# Finding the pressure that gives Al4Ni5Cu3 (P3m1) a chosen change in volume per atom

Our question: at what pressure does the change in volume per atom of Al4Ni5Cu3 (P3m1) reach -2.6 %, within 0.3 %? We answer it with PBEsol calculations in SIESTA 5.4.2. Keep in mind that we cannot pick any setting we like. Runs exist for 5, 10, 15 and 20 GPa and nothing else.

We begin with a run at 15 GPa. It returns -6.7 %. The result lies below the target. One run gives no direction, so we test 10 GPa. That gives -4.7 %. A linear estimate from the last two runs puts the target near 4.8 GPa. We take the closest setting we have, 5 GPa. The result is -2.5 %. That is within the tolerance, so the search ends.